Finding the biaxial strain in the (111) plane that sets the density of AlRu (CsCl type)

We wish to know the biaxial strain in the (111) plane at which the density of AlRu (CsCl type) comes to 7.82 g/cm³, give or take 0.01 g/cm³. Calculations with CHGNet 0.3.0, carried out in the chgnet package, will settle the question. Only the settings -1, 0, +1 and +2 % can be computed. Intermediate values are not available.

Starting at 0 %, the result is 7.89 g/cm³. It is known that stretching a crystal usually lowers its density. With the present result too high, that points us towards +2 %, and the calculation there gives 7.76 g/cm³. A straight line through the last two runs reaches the target at about +1.1 %. The nearest available setting is +1 %, which gives 7.83 g/cm³. With 7.83 g/cm³ at +1 %, the target of 7.82 g/cm³ is met. In total three runs were needed.